Choice of pressure for a target c-axis Drude plasma energy of TiH2 (I4/mmm)

The aim is to find the pressure at which the c-axis Drude plasma energy of TiH2 (I4/mmm) reaches 3.46 eV, within 0.01 eV. Calculations with PBEsol in SIESTA are used. Calculations are available only at 0, 2.5, 5 and 7.5 GPa.

Starting at 7.5 GPa, the result is 3.56 eV. With the value of the first run too high at the extreme setting, the search can proceed in one direction only. It continues with 2.5 GPa, giving 3.38 eV. By linear estimate from the last two runs, the target lies at about 4.7 GPa. The run at 5 GPa, the nearest setting available, gives 3.46 eV. This satisfies the target within tolerance, and the search ends.

The runs, listed in the order in which they were made:

```
pressure (GPa)  c-axis Drude plasma energy (eV)
7.5                                        3.56
2.5                                        3.38
5                                          3.46
```